We ask at which biaxial strain in the (0001) plane the mean nearest-neighbour distance of ZnS (wurtzite) reaches 2.3034 Å, within 0.0007 Å, and answer this with calculations using LDA in SIESTA. Only the settings 0, +0.75, +1.5 and +2.25 % enter the calculations, so the answer must come from among them.

Starting at +0.75 %, we find 2.2972 Å. The search now has a value that is too low. Because stretching a crystal usually moves its atoms apart, it turns to +2.25 %, and this run produces 2.3038 Å. With this result inside the tolerance, the search concludes.